For 8 crystals of space group P3m1, the aim was to find one with an elastic constant C11 of 79 GPa, within 2 GPa. The elastic constant C11 was obtained one candidate at a time, with PBE+D3 in SIESTA 5.4.2. Earlier calculations have already provided the mean nearest-neighbour distance of every candidate. These values are listed here:

| candidate | mean nearest-neighbour distance (Å) |
|---|---|
| AlGaSbP | 2.47 |
| Zn2TeSe | 2.53 |
| AlGaSbAs | 2.54 |
| Zn3CdSe4 | 2.49 |
| Ca2AsCl | 2.82 |
| Zn3CdO4 | 2.01 |
| ZnCdSeS | 2.44 |
| Cd2HgTe3 | 2.85 |

Among crystals of space group P3m1, earlier results indicate that the elastic constant C11 is mostly lower where the mean nearest-neighbour distance is larger. This served as a guide in the search.

For ZnCdSeS, the first candidate, the elastic constant C11 came out as 88 GPa. Too high a result was obtained, and the next candidate, Zn2TeSe, was picked for its larger mean nearest-neighbour distance of 2.53 Å. Its result is 78 GPa. The target of 79 GPa is met within the tolerance, so this crystal is the one that was sought.